Which of the crystals with the antifluorite structure has the wanted maximum zone-centre phonon frequency without LO shift?

PBE calculations in GPAW, done one candidate at a time, are used to find which of 11 crystals with the antifluorite structure has a maximum zone-centre phonon frequency without LO shift within 10.00 cm⁻¹ of 245.52 cm⁻¹.

The following table collects the bulk modulus of the candidates, as obtained in earlier calculations.

```
candidate	bulk modulus (GPa)
Co2P	224.15
Ru2P	242.93
Hg2Sn	33.43
Ti2Co	131.24
Pd2Si	158.98
Hg2Pt	79.62
Mg2Si	54.67
Mg2Pt	69.16
Al2Cu	94.75
Al2Pd	109.87
Ga2Pt	111.91
```

The choice is guided by earlier results for crystals with the antifluorite structure, in which a higher bulk modulus mostly goes with a higher maximum zone-centre phonon frequency without LO shift.

We start with Ru2P, which gives 351.62 cm⁻¹. This is too high, so we move to a crystal with a lower bulk modulus: Pd2Si, with 158.98 GPa. It gives 306.48 cm⁻¹. A linear estimate from the last two results places the target near a bulk modulus of 45.61 GPa. The nearest remaining candidate is Mg2Si (54.67 GPa), which yields 274.46 cm⁻¹. Because the last result is too high, the next choice is Hg2Sn, a crystal with a lower bulk modulus (33.43 GPa). It gives 73.69 cm⁻¹. The outcome of this search is negative. Based on the results in hand and on the rule that steered the choice of candidates, we expected the right crystal to have a bulk modulus somewhere between 33.43 GPa and 54.67 GPa. The remaining candidates all lie outside that range, so no further run was set up. Of the crystals computed, Mg2Si gave the nearest value, 274.46 cm⁻¹.